Task for InAuO (Cmme): tune the biaxial strain in the (001) plane until the volume per atom hits 21.539 Å³, within 0.005 Å³. All runs use MACE-MPA-0 in MACE 0.3.16. We can run the calculations only at -2.25, -1.5, -0.75 and 0 %.

We begin with 0 %, which yields 21.563 Å³. The value so far is too high. Since stretching a crystal usually gives it more volume, the next run moves to -0.75 %, which gives 21.542 Å³. This meets the target of 21.539 Å³, so no further runs are needed.